## Searching among films with (010) faces that contain phosphorus for a given ionisation energy

The goal is a crystal with an ionisation energy of 5.026 eV, within 0.050 eV, from among 14 films with (010) faces that contain phosphorus. Each candidate is computed separately using HSE06 in VASP. All structures had been relaxed with PBEsol before these calculations.

The table lists the band gap of each candidate, taken from earlier calculations.

| candidate | crystal structure | film | band gap (eV) |
|---|---|---|---|
| Ga3SbAsP(010) | Imm2 | 4.1 Å | 1.640 |
| Al4AsP3(010) | Cm | 5.9 Å | 0.990 |
| AlGa2In2P5(010) | Imm2 | 4.0 Å | 2.492 |
| Al6As5P(010) | Cm | 6.0 Å | 0.946 |
| Al2BAs2P(010) | – | 11 Å, P at the surface | 1.294 |
| Al2In2PN3(010) | Cm | 3.5 Å | 3.024 |
| AlGa2AsP2(010) | Cm | 7.8 Å | 1.907 |
| Ga2InSb2P(010) | Imm2 | 8.6 Å | 0.803 |
| AlIn2Sb2P(010) | Cm | 4.4 Å | 2.122 |
| Al6Sb3As2P(010) | Cm | 18.7 Å | 1.056 |
| In3SbP2(010) | Imm2 | 12.9 Å | 1.147 |
| Al5InP6(010) | Cm | 11.7 Å | 1.908 |
| Al2InP3(010) | Imm2 | 17.8 Å | 1.663 |
| Si2P2S(010) | Cmc2_1 | 12.5 Å | 1.940 |

Previous results for films with (010) faces that contain phosphorus relate the two properties. Those with a larger band gap mostly have a higher ionisation energy, and this directs the choice. The search starts with Al4AsP3(010), which gives 5.996 eV. A value above the target calls for a smaller band gap. The choice is Ga2InSb2P(010), whose band gap is 0.803 eV, and its result is 4.790 eV. Joining the last two results by a straight line gives a band gap of about 0.840 eV for the target. Al6As5P(010), whose band gap is 0.946 eV, is the nearest remaining choice and gives 5.886 eV. The search ends without a match. From the results so far and the rule guiding the search, the wanted crystal should have a band gap between 0.803 eV and 0.946 eV. None of the untried candidates falls in that interval. The closest result was that of Ga2InSb2P(010), at 4.790 eV.